The task was to find a crystal with a density of states near the Fermi level of 0.75 states/eV per atom, within 0.02 states/eV per atom, among 12 films with (0001) faces that contain silicon. Calculations used PBEsol in VASP, one crystal after another. We started from earlier results. The table gives the mean nearest-neighbour distance for each candidate.

```
candidate       crystal structure                     film  mean nearest-neighbour distance (Å)
VSi2(0001)                      –    8 Å, V at the surface                                 2.47
VCrSi4(0001)                    –   8 Å, Cr at the surface                                 2.42
Pt2Si3(0001)             P6_3/mmc                   12.0 Å                                 2.43
TaNbSi4(0001)                   –   9 Å, Ta at the surface                                 2.58
Rh3Si2(0001)                P-3m1                   10.1 Å                                 2.39
NbVSi4(0001)                    –   8 Å, Nb at the surface                                 2.50
TaSiGe(0001)               P3_212                   11.1 Å                                 2.59
VWSi4(0001)                     –    8 Å, W at the surface                                 2.47
TaSi2(0001)                P6_422                    4.4 Å                                 2.56
NiSi2(0001)             CdI2 type                   21.2 Å                                 2.36
PtRh2Si2(0001)                  –  10 Å, Pt at the surface                                 2.38
NbSi2(0001)                P6_222                    6.6 Å                                 2.58
```

The choice followed earlier results for films with (0001) faces that contain silicon. In these, the density of states near the Fermi level was mostly higher where the mean nearest-neighbour distance was larger.

A first calculation on Pt2Si3(0001) gave a density of states near the Fermi level of 0.30 states/eV per atom. Below the target. A crystal with a larger mean nearest-neighbour distance was needed. We took TaNbSi4(0001) (2.58 Å), which gave 0.77 states/eV per atom. This was the one. It met the target of 0.75 states/eV per atom, and the search ended after two runs.